Task: find the biaxial strain in the (0001) plane at which the density of Ni3Pb2S2 (R-3m) reached 8.718 g/cm³, within 0.020 g/cm³. Calculations were run with PET-OMat-S in UPET 0.3.1. We could run the calculations at -2, -1, 0, +1 and +2 %, and at no other settings.

Started at 0 %. Result: 8.527 g/cm³. So far the result was too low. It is known that stretching a crystal usually lowers its density. On that basis -1 % was chosen next. It gave 8.630 g/cm³. From a straight line through the last two points, the target lay at about -1.9 %. At -2 %, the nearest available setting, the result was 8.728 g/cm³. The search ended here, since the result was inside the tolerance. Total: three runs.